Calculations with HSE06 in VASP, one candidate at a time, should find which of 8 films with (001) faces that contain tellurium has an electron affinity of 3.6 eV within 0.1 eV. A relaxation with PBEsol precedes these calculations and supplies the structures.

Earlier calculations give the band gap of each candidate, as the following table lists.

| candidate | crystal structure | film | band gap (eV) |
|---|---|---|---|
| RhAsTe(001) | P2_13 | 12.3 Å | 0.572 |
| HfTiTeO3(001) | – | 7 Å, Te at the surface | 1.105 |
| Os3Te2Se4(001) | – | 9 Å, Te at the surface | 0.776 |
| TeO2(001) | P4_32_12 | 11.2 Å | 4.208 |
| Ag2Te(001) | P2_1/c | 11.4 Å | 0.363 |
| CaTe(001) | rock salt | 9.4 Å | 2.606 |
| RbHfAgTe3(001) | P2_1/m | 10.0 Å | 1.483 |
| PdPtTe4(001) | P2_1/c | 6.6 Å | 0.554 |

To choose among the candidates, the search uses what earlier results show for films with (001) faces that contain tellurium, namely that a larger band gap mostly comes with a smaller electron affinity. The first candidate, PdPtTe4(001), gives 4.6 eV. This is too high, so the next candidate has a larger band gap: CaTe(001), with 2.606 eV. It gives 2.5 eV. A linear estimate from the last two results points to a band gap near 1.531 eV. The closest remaining candidate is RbHfAgTe3(001) (1.483 eV), which yields 4.0 eV. The results collected so far and the rule behind the search point to a band gap between 1.483 eV and 2.606 eV. The untried candidates do not reach into this window, so the search closes without a find. Of the crystals computed, RbHfAgTe3(001) comes closest, with 4.0 eV.